## Finding the share of Cd replaced by Zn that gives CdS (zinc blende) a chosen density

At what share of Cd replaced by Zn does the density of CdS (zinc blende) come to 4.32 g/cm³, within 0.04 g/cm³? To answer this, we carried out Stillinger-Weber calculations with LAMMPS. The setting can take only the values 0, 25, 50, 75 and 100 %, and no other values were available for the calculations.

The search begins at 100 %, with a result of 4.10 g/cm³. Because the first run was made at an extreme setting and its value came out too low, the search can move in one direction only. With 50 %, the result is 4.53 g/cm³. Fitting a straight line to the last two points gives an estimate of about 74 %. The next run is at the nearest available setting, 75 %, and gives 4.30 g/cm³. This value is close enough to the target of 4.32 g/cm³, and no further runs are needed.

The following table gives the complete list of runs, kept in the order in which they were done.

```
share replaced (%),density (g/cm³)
100,4.10
50,4.53
75,4.30
```